# Searching among films that contain hafnium for a given minimum direct gap

We are given 10 films that contain hafnium and wish to find one whose minimum direct gap lies within 0.10 eV of 3.15 eV. The minimum direct gap is computed for a single candidate at a time, with PBE in CP2K 2026.2.

Earlier calculations have provided the mean nearest-neighbour distance for every candidate. These are collected in the following table.

| candidate | crystal structure | film | mean nearest-neighbour distance (Å) |
|---|---|---|---|
| HfSnO4(001) | P2/c | 7.9 Å | 2.057 |
| HfTiO4(100) | I-4m2 | 3.9 Å | 1.900 |
| ZrHfSe2O2(010) | – | 7 Å, Se at the surface | 2.235 |
| HfO2(110) | P4_2/mnm | 10.4 Å | 2.010 |
| BaHfS3(11-20) | P3m1 | 8.9 Å | 2.563 |
| CaHfTeO2(100) | I4mm | 7.6 Å | 2.236 |
| ZrHfO4(100) | Cmmm | 13.7 Å | 2.015 |
| HfGeO4(001) | I4_1/a | 7.8 Å | 1.852 |
| HfSiO4(10-10) | P6_3mc | 5.1 Å | 1.698 |
| ZrHfTi2O8(100) | Imm2 | 10.1 Å | 1.921 |

In earlier results for films that contain hafnium, those with a larger mean nearest-neighbour distance have mostly had a smaller minimum direct gap, so we choose candidates with this in mind.

Take BaHfS3(11-20) first. Its calculated minimum direct gap is 1.98 eV. The result is below the target. The next candidate should have a smaller mean nearest-neighbour distance, and CaHfTeO2(100), at 2.236 Å, gives 1.25 eV. This result for CaHfTeO2(100) runs against the rule of thumb, showing that other things besides the mean nearest-neighbour distance matter. The search continues. Since the value is too low, we choose HfTiO4(100), with a smaller mean nearest-neighbour distance of 1.900 Å, and obtain 3.91 eV. A straight line through the last two results puts the target at a mean nearest-neighbour distance of about 1.996 Å. Of the candidates left, HfO2(110) (2.010 Å) comes nearest, and it gives 3.08 eV. That matches the target of 3.15 eV, so this crystal is the one sought.